## Tuning W2Mo2TeS7 (P3m1) to a target density by way of the biaxial strain in the (0001) plane

Goal: find the biaxial strain in the (0001) plane at which the density of W2Mo2TeS7 (P3m1) reaches 6.919 g/cm³, within 0.020 g/cm³. Calculations with PBE+D3(BJ) in VASP 6.6.1 answer this. Possible settings: 0, +0.75, +1.5 and +2.25 % only.

Starting at 0 %: 6.972 g/cm³. Current result too high, and stretching a crystal usually lowers its density, so the search moves to +1.5 %. Result: 6.801 g/cm³.

Drawing a straight line through the last two results puts the target near +0.46 %. Next run at +0.75 %, the nearest available, gives 6.886 g/cm³. The target of 6.919 g/cm³ is bracketed by 0 % and +0.75 %, adjacent settings whose results both fall outside the tolerance. The nearer one is +0.75 % (6.886 g/cm³). By straight-line interpolation the target would be reached at about +0.46 %.